### Finding a crystal with a target mean nearest-neighbour distance among crystals of four elements

Which of 10 crystals of four elements has a mean nearest-neighbour distance of 2.6454 Å, within 0.0200 Å? We calculate the mean nearest-neighbour distance one candidate at a time with PBEsol in VASP.

The following table gives the known mean atomic mass for all candidates.

```
candidate            mean atomic mass (u)
HfTiCo4Ge4 (Cmmm)                   75.26
Ba8Bi4H2O (I4/mmm)                 130.17
TiRuBi2O6 (C2/m)                    66.29
SiGe4Sn8Pb3 (P3m1)                 118.12
K2AuPCl6 (Fm-3m)                    51.88
La2TiPtS6 (Fm-3m)                   71.31
BaSrHf2O6 (Amm2)                    67.79
NaAgH2O2 (P2_12_12)                 27.48
Al4TeSeO2 (Fmm2)                    43.31
ZrNb2SnO8 (I-42m)                   43.64
```

For crystals of four elements, earlier results link a higher mean atomic mass to a larger mean nearest-neighbour distance in most cases. Candidates are picked with this in mind.

1. The first result, for ZrNb2SnO8, is 2.0660 Å.
2. Since the value is below the target, we turn to La2TiPtS6, with a higher mean atomic mass of 71.31 u. It returns 2.5325 Å.
3. Linear estimate from the last two results: a mean atomic mass of about 78.01 u. The nearest remaining candidate, HfTiCo4Ge4 at 75.26 u, gives 2.3921 Å.
4. Against the rule of thumb, HfTiCo4Ge4 took the value further from the target. The mean atomic mass alone does not decide the outcome, and we go on. Since the value is below the target, we turn to SiGe4Sn8Pb3, with a higher mean atomic mass of 118.12 u. It returns 2.6442 Å.

The target is met by SiGe4Sn8Pb3, at 2.6442 Å.